Tuning the minimum direct gap of BeO (wurtzite) by shear strain between [0001] and [11-20]

At which shear strain between [0001] and [11-20] does the minimum direct gap of BeO (wurtzite) reach 7.374 eV, within 0.005 eV? This was determined by PBE calculations in SIESTA. Results can be obtained at 0, +1.12, +2.25 and +3.38 %, but not at intermediate or further settings.

A first calculation at 0 % gives a value of 7.434 eV. With the first run at the outermost setting and its value too high, only settings on the opposite side are left to consider. The next run, at +1.12 %, gives 7.415 eV.

A linear estimate from the last two results places the target near +3.5 %, so the next run is made at +3.38 %, yielding 7.327 eV. Fitting a straight line to the two most recent points suggests about +2.2 %. The closest setting that can be used is +2.25 %, where the result is 7.371 eV. This result is close enough to the target, within the stated tolerance, and the search ends at this point.

The following table gives all runs described above, in the order in which they were made.

| strain (%) | minimum direct gap (eV) |
|---|---|
| 0 | 7.434 |
| 1.12 | 7.415 |
| 3.38 | 7.327 |
| 2.25 | 7.371 |